From 10 crystals of space group P-3m1, a crystal with a maximum zone-centre phonon frequency without LO shift of 378 cm⁻¹, within 20 cm⁻¹, was sought. Each candidate was calculated individually with PBEsol in the unnamed plane-wave code.

For each candidate, the bulk modulus was already available from earlier calculations and is listed here.

```
candidate   bulk modulus (GPa)
Fe2Co3Ge                212.13
Ca2PbF6                  81.05
ZrCrN2                  238.63
Ba3ZrSn2O9              156.07
YGa2InO6                180.34
Hf2TiC3                 251.41
Cs5RbF6                  25.91
Hf2TiSi3                122.08
TaNb2C3                 328.25
Y2Se3                    60.76
```

Earlier results for crystals of space group P-3m1 showed that those with a higher bulk modulus mostly had a higher maximum zone-centre phonon frequency without LO shift. This guided the choice of candidates.

The first candidate was ZrCrN2, for which the maximum zone-centre phonon frequency without LO shift came out as 569 cm⁻¹. The value was above the target. A crystal with a lower bulk modulus, Ba3ZrSn2O9 at 156.07 GPa, was calculated next and yielded 770 cm⁻¹. The result for Ba3ZrSn2O9 moved away from the target, against the rule of thumb, so the bulk modulus did not determine the outcome by itself. The search continued. Since the value exceeded the target, the next candidate had a lower bulk modulus. This was Cs5RbF6 (25.91 GPa), which gave 236 cm⁻¹. According to a linear estimate, the target corresponded to a bulk modulus of about 60.52 GPa. The next candidate was Y2Se3 (60.76 GPa), which gave 205 cm⁻¹. Contrary to the expected trend, Y2Se3 gave a value further from the target, which showed that the bulk modulus was not the sole factor. The search was continued. As the last result was too low, the search moved to a higher bulk modulus and took Hf2TiSi3 (122.08 GPa), giving 395 cm⁻¹. This crystal was therefore the one sought, and the search ended.